The task: among 11 crystals that contain sulfur, find one with a formation energy of -0.73 eV/atom, within 0.04 eV/atom. Each candidate takes an SCAN+rVV10 calculation in VASP, run one after another. We already have the mean atomic mass for all of them, as listed below.

```json
[
  {"candidate": "Bi4Te4SO", "structure": "P2/m", "mean atomic mass (u)": 139},
  {"candidate": "HgS", "structure": "P3_221", "mean atomic mass (u)": 116},
  {"candidate": "Mg2TeS", "structure": "Cm", "mean atomic mass (u)": 52},
  {"candidate": "ScRhS", "structure": "half-Heusler", "mean atomic mass (u)": 60},
  {"candidate": "Cd4TeS3", "structure": "P-43m", "mean atomic mass (u)": 84},
  {"candidate": "TiTeS", "structure": "Cm", "mean atomic mass (u)": 69},
  {"candidate": "AsS", "structure": "wurtzite", "mean atomic mass (u)": 53},
  {"candidate": "CdS", "structure": "P3_221", "mean atomic mass (u)": 72},
  {"candidate": "MgAu2SiSe3S", "structure": "Cm", "mean atomic mass (u)": 89},
  {"candidate": "MgHg3Se2S2", "structure": "R3m", "mean atomic mass (u)": 106},
  {"candidate": "HgPtS2", "structure": "P3m1", "mean atomic mass (u)": 115}
]
```

Earlier results for crystals that contain sulfur show that those with a higher mean atomic mass mostly have a higher formation energy. We use this to guide the choice.

1. Starting with MgAu2SiSe3S, we get a formation energy of -0.47 eV/atom.
2. Too high. We pick a crystal with a lower mean atomic mass, CdS (72 u), and get -0.71 eV/atom.

That is close enough to the target of -0.73 eV/atom, so this crystal is the answer.